Searching crystals that contain selenium for a given bulk modulus

The search covers 12 crystals that contain selenium. For each candidate, VASP 6.6.1 calculates the bulk modulus with PBE. The target is 46 GPa, with a tolerance of 1 GPa. Each candidate has a volume per atom from earlier calculations. These values are collected in the following table.

```
candidate,volume per atom (Å³)
CdHgTeSe (P3m1),33.4
Zn6Se5S (Cm),23.0
Zn2Hg2SeS3 (Pmm2),24.2
Ca2SeS (P-6m2),30.4
MgZn3Se4 (Pm-3m),19.8
NbAu3Se2S2 (Cmm2),27.5
SnPb3Se4 (P4/mmm),29.5
Zn4TeSe2O (P-42m),21.7
AlCuSeS (R3m),20.9
Cd3Te2Se (P3m1),34.0
ZnCd3SeS3 (P3m1),25.5
Ge2SnTeSe2 (P3m1),26.9
```

The choice of candidates is guided by earlier results for crystals that contain selenium. In these, the bulk modulus is mostly lower when the volume per atom is larger.

The search starts with Cd3Te2Se. The result is 38 GPa. This result is too low. The next candidate therefore has a smaller volume per atom. It is SnPb3Se4, with a volume per atom of 29.5 Å³. Its result is 46 GPa. The sought crystal has been found. No further candidates are checked.